At what thickness of a film with (11-20) faces does the electron affinity of GaAlAs2 (R3m) equal 3.744 eV to within 0.020 eV? This is determined by PBE calculations in CP2K 2026.2. Structures: relaxed with PBEsol prior to these calculations. The set of permitted settings is restricted to 4, 8, 12.1 and 16.1 Å.

Starting at 12.1 Å, the result is 4.196 eV.

This is too high. A single run does not show the direction of change, so a second run is made at 4 Å, giving 3.751 eV. The result lies within the tolerance, so the search ends here.